# Looking through crystals of space group P-6m2 that contain lead for the right density

The question was which of 9 crystals of space group P-6m2 that contain lead had a density of 6.53 g/cm³, within 0.20 g/cm³. We calculated the density one candidate at a time, with PBEsol in GPAW. We already had the mean atomic mass for each candidate, as the table below shows.

```
candidate  mean atomic mass (u)
Nb6GePb                     105
Li2CdPb                      83
Sc4ZnPb                      75
Pb3Te2Se                    159
Ti2SiPb                      83
Ag2Pb2TeC                   128
K2ZnPbAs2                    83
SiPb3                       162
BaPtPb                      180
```

The choice was guided by earlier results for crystals of space group P-6m2 that contain lead, where those with a higher mean atomic mass mostly also had a higher density.

We picked BaPtPb to start with, and it came out at 10.18 g/cm³. That was too high, so the next crystal had a lower mean atomic mass. It was Ag2Pb2TeC, with 128 u, and it gave 9.22 g/cm³. Since the result was above the target, we moved to a lower mean atomic mass and took Sc4ZnPb (75 u), which gave 5.86 g/cm³. With the result below the target, we chose Li2CdPb, which had a higher mean atomic mass at 83 u, and got 6.46 g/cm³. That result met the target, and we were done after four runs.